# Finding the pressure that gives OsO2 (rutile) a chosen lattice parameter c

For OsO2 (rutile), we want to find the pressure at which the lattice parameter c comes to 3.1732 Å, within 0.0010 Å. We answer this with calculations using PBEsol in the unnamed code. To answer this, we work with a short list of settings: 0, 5, 10 and 15 GPa. No other settings can be used for the runs.

We begin at 0 GPa. This first run gives 3.1804 Å. Let us use what we know from physics. The current value is too high, and pressure usually shortens the lattice parameters. That points us toward 10 GPa, and the calculation gives 3.1654 Å.

If we draw a straight line through the last two results, it meets the target at roughly 4.8 GPa. We take the closest available setting, 5 GPa, and get 3.1727 Å. We have reached 3.1732 Å within the tolerance, and the search ends here.